Determination of the strain along [001] under uniaxial stress at which Ta2W3CN4 (Amm2) attains a target density

The aim is to find the strain along [001] under uniaxial stress at which the density of Ta2W3CN4 (Amm2) equals 15.50 g/cm³ to within 0.01 g/cm³. Calculations were performed with PET-MAD-S 1.6 in UPET 0.3.1. Calculations are available only at -0.5, 0, +0.5 and +1 %.

The search starts at 0 %, with a result of 15.58 g/cm³.

The value obtained so far is too high, and stretching a crystal usually lowers its density. The search therefore moved to +0.5 %, where the result is 15.54 g/cm³.

Drawing a straight line through the last two points places the target at about +1.00 %. The run at +1 %, the nearest available setting, gives 15.50 g/cm³.

The result at +1 %, 15.50 g/cm³, lies within the tolerance, so the search ends after three runs.

The runs are collected below in the order in which they were made.

| strain (%) | density (g/cm³) |
|---|---|
| 0 | 15.58 |
| 0.5 | 15.54 |
| 1 | 15.50 |